# Adjusting the pressure to set the density of AlNi (CsCl type)

The aim was to find the pressure that brings the density of AlNi (CsCl type) to 6.47 g/cm³, within a tolerance of 0.02 g/cm³, on the basis of SCAN calculations carried out in VASP 6.6.1. Runs can be carried out only at 0, 4, 8 and 12 GPa, with no intermediate settings.

We began at 12 GPa, which yields 6.52 g/cm³.

It is known that pressure raises the density. As the value reached so far is too high, the search moves to the side this points to, where 4 GPa gives 6.29 g/cm³.

The target thus lies between the results at 4 GPa and 12 GPa, so the next run was made at 8 GPa, between the two, giving 6.40 g/cm³.

The search ends without a setting inside the tolerance. The neighbouring settings 8 GPa and 12 GPa give results on either side of 6.47 g/cm³, and of these, 12 GPa is the closer, with 6.52 g/cm³. Linear interpolation between the two gives about 10.3 GPa for the target.

The following table gathers the complete set of runs from the preceding discussion, ordered as they were made.

| pressure (GPa) | density (g/cm³) |
|---|---|
| 12 | 6.52 |
| 4 | 6.29 |
| 8 | 6.40 |